Here we search among crystals. There are 8 films that contain gallium to choose from. We want an ionisation energy of 9.23 eV (within 0.05 eV). Each calculation uses GPAW with PBE0@PBE and covers one candidate. All structures had already been relaxed with PBE. The calculations here used those structures.

Earlier calculations give the band gap of each candidate. They are listed below.

```
candidate	crystal structure	film	band gap (eV)
GaN(110)	zinc blende	11.3 Å	3.266
AlGaInAs3(010)	Imm2	6.2 Å	1.599
AlGaWO6(100)	P-42_1m	9.2 Å	4.021
AlGaInN3(11-20)	P3m1	9.9 Å	2.605
Ga4Se5S(010)	–	12 Å, S at the surface	2.856
AlGaIn2N4(11-20)	P3m1	6.7 Å	2.579
Al2Ga2InAs5(010)	Cm	8.2 Å	2.468
BaGa2As2(010)	P2_1/c	10.1 Å	1.695
```

For films that contain gallium, past results show a trend. When the band gap is larger, the ionisation energy is mostly higher as well. We let this guide the search. First up: Al2Ga2InAs5(010). We get an ionisation energy of 5.88 eV. Since the value is too low, a crystal with a larger band gap is chosen next. This is AlGaWO6(100), with 4.021 eV, and it gives 9.24 eV. This crystal meets the target, 9.23 eV, and we stop after two runs.